Picking one of the crystals of three elements by its minimum direct gap

Out of 13 crystals of three elements, we wanted the one whose minimum direct gap is 2.174 eV, give or take 0.080 eV. Each candidate was calculated in turn with HSE06, using VASP. For the crystal structures, a relaxation with another method, PBEsol, was done first. What we did know from the start is the mean atomic mass of each crystal:

| candidate | mean atomic mass (u) |
|---|---|
| Ca3AsP (Pmm2) | 45 |
| Cd4Se3S (Cm) | 90 |
| In5As2P3 (Cm) | 82 |
| ScNiBi (half-Heusler) | 104 |
| Sc3AlN4 (P4/mmm) | 27 |
| NaNbS3 (R3c) | 42 |
| GaAgSe2 (I-42d) | 84 |
| ScAlN2 (Pmmn) | 25 |
| NaSbSe2 (R-3m) | 76 |
| Sc3AlN4 (P-6m2) | 27 |
| Li4ZrO4 (Cmcm) | 20 |
| In3SbAs2 (I-4m2) | 103 |
| WMoO6 (P4mm) | 47 |

For crystals of three elements, earlier results suggest a trend: the mean atomic mass and the minimum direct gap tend to move in opposite directions, so those with a higher mean atomic mass mostly have a smaller minimum direct gap. This guides which one to pick.

1. Starting with GaAgSe2, the calculated minimum direct gap is 1.313 eV.
2. That is too low, so the next candidate should have a lower mean atomic mass: In5As2P3, with a mean atomic mass of 82 u. It gives 1.035 eV.
3. The rule of thumb did not hold for In5As2P3, whose value moved away from the target. The mean atomic mass is only part of the picture, and the search goes on. Since the value falls short, the next candidate is Ca3AsP, whose mean atomic mass of 45 u is lower. The result is 2.167 eV.

This is close enough to the target of 2.174 eV, so the search ends here, after three runs.